Finding the strain along [0001] under uniaxial stress that gives ScAlInN3 (P3m1) a target mean nearest-neighbour distance

Goal: a mean nearest-neighbour distance of 2.0067 Å (tolerance 0.0006 Å) for ScAlInN3 (P3m1), by adjusting the strain along [0001] under uniaxial stress. Method: PBEsol in VASP. Calculations can be carried out at -2.4, -1.2, 0, +1.2 and +2.4 % and at no other setting.

I began with a run at 0 %, which gave 2.0094 Å. The value so far is too high. Since stretching a crystal usually moves its atoms apart, I moved to -2.4 %, which gave 2.0044 Å. From a straight line through the last two runs I expected the target near -1.3 %. The run at -1.2 %, the nearest setting, gave 2.0066 Å. With 2.0066 Å at -1.2 %, the target of 2.0067 Å is met after three runs.